## Setting the volume per atom of Zr2HfTiO8 (P-4m2) by pressure

This memo records a search for the pressure at which Zr2HfTiO8 (P-4m2) has a volume per atom of 10.28 Å³, within 0.04 Å³, using PBEsol in GPAW. The accessible settings are limited to 0, 4, 8 and 16 GPa.

At 0 GPa, the first result is 10.67 Å³. The current value is too high. Since pressure lowers the volume per atom, the next run uses 4 GPa. It gives 10.46 Å³.

Drawing a straight line through the last two points puts the target near 7.4 GPa. The run at 8 GPa, the closest available setting, gives 10.27 Å³. This satisfies the tolerance, so no further runs are needed. Total: three runs.